Search among crystals of space group Cmmm that contain nitrogen for a specified density of states near the Fermi level

For 11 crystals of space group Cmmm that contain nitrogen, the task is to find one whose density of states near the Fermi level equals 1.168 states/eV per atom within 0.020 states/eV per atom, by calculating the density of states near the Fermi level of single candidates in Quantum ESPRESSO 7.5 with PBEsol.

For each candidate, the mean nearest-neighbour distance has been obtained in earlier calculations. These values are listed here.

| candidate | mean nearest-neighbour distance (Å) |
|---|---|
| Hf2Mo2CN | 2.126 |
| V4CN3 | 2.019 |
| Ta4CN3 | 2.172 |
| Ti2Mo2CN | 2.059 |
| HfTiN | 2.119 |
| Nb4CN3 | 2.175 |
| ScTi3N4 | 2.113 |
| Mn2Fe2N | 1.873 |
| Zr4CN3 | 2.285 |
| Ti2Nb2CN3 | 2.136 |
| Cr4CN3 | 2.004 |

For crystals of space group Cmmm that contain nitrogen, earlier results indicate that the density of states near the Fermi level is mostly lower where the mean nearest-neighbour distance is larger. The candidates are chosen on this basis.

Starting with HfTiN, a value of 0.456 states/eV per atom was obtained. Being below the target, the result points to a smaller mean nearest-neighbour distance. For Mn2Fe2N (mean nearest-neighbour distance 1.873 Å), the calculation gave 1.175 states/eV per atom. The target of 1.168 states/eV per atom is thereby met within the tolerance, and this crystal is identified as the one sought.